A maximum zone-centre phonon frequency without LO shift of 183 cm⁻¹, within 10 cm⁻¹, is the target. The 10 candidates are crystals of space group F222, and each is calculated individually with SevenNet-l3i5 in SevenNet. For all candidates, the mean atomic mass is known in advance. It is listed in the following table.

```
candidate   mean atomic mass (u)
NbAl4Mo                    49.46
ScTaGe4                    86.07
TiTaSi2Ge2                 71.71
VAlAg4O6                   50.45
TiVGe4                     64.89
Cd2NiAuPb2                149.15
VAlCu4O6                   35.68
Na4VAlO6                   22.16
TiPdSi                     60.79
HfTiSi4                    56.45
```

Earlier results for crystals of space group F222 show that those with a higher mean atomic mass mostly have a lower maximum zone-centre phonon frequency without LO shift. This guides the choice of candidates.

The first candidate is Na4VAlO6. Its maximum zone-centre phonon frequency without LO shift comes out as 650 cm⁻¹. Since the result lies above the target, a crystal with a higher mean atomic mass is taken next: Cd2NiAuPb2, at 149.15 u, which gives 181 cm⁻¹. This crystal is therefore the one that was sought.